**Pressure required for a given volume per atom in TaSiSnC (P3m1)**

Calculations with WC in SIESTA locate the pressure that brings the volume per atom of TaSiSnC (P3m1) to 16.406 Å³, within 0.100 Å³. Values exist only at 0, 5, 10, 15 and 20 GPa, with no intermediate settings.

Run one, at 0 GPa, gives 16.649 Å³. It is known that pressure lowers the volume per atom. As the value obtained so far is too high, 5 GPa is chosen next and yields 16.082 Å³. No available setting reaches the target of 16.406 Å³. The neighbouring settings 0 GPa and 5 GPa give results on either side of it, but neither lies within the tolerance. The closest is 0 GPa, with 16.649 Å³, and a straight line between the two results reaches the target at about 2.1 GPa.